## Search among films that contain manganese for a target maximum atomic spin moment

Among 8 films that contain manganese, one with a maximum atomic spin moment of 3.93 μB ± 0.05 μB is to be found. LDA calculations in SIESTA are made for one candidate at a time. From earlier calculations, the following values of mean nearest-neighbour distance are available for the candidates:

| candidate | crystal structure | film | mean nearest-neighbour distance (Å) |
|---|---|---|---|
| Mn2Fe3Ni5(110) | – | 9 Å, Mn at the surface | 2.4095 |
| MnZn2Ni3(110) | – | 12 Å, Mn at the surface | 2.4080 |
| MnAu2(001) | I4/mmm | 17.4 Å | 2.7033 |
| MnFe2Co3(010) | – | 12 Å, Mn at the surface | 2.3583 |
| MnNiSb(110) | half-Heusler | 4.1 Å | 2.3660 |
| MnPtSb(110) | half-Heusler | 8.8 Å | 2.5724 |
| MnFe(110) | CsCl type | 5.9 Å | 2.3241 |
| CaMnO3(100) | Pnma | 5.3 Å | 1.8700 |

Earlier results for films that contain manganese show that those with a larger mean nearest-neighbour distance mostly have a larger maximum atomic spin moment. This was used to guide the choice of candidates.

The first candidate is MnFe2Co3(010), for which 3.02 μB is obtained.

Too low a value is found, so the search moves to a larger mean nearest-neighbour distance. For MnPtSb(110), with 2.5724 Å, 3.95 μB is obtained.

The target of 3.93 μB is met by MnPtSb(110), with 3.95 μB. Two runs were needed.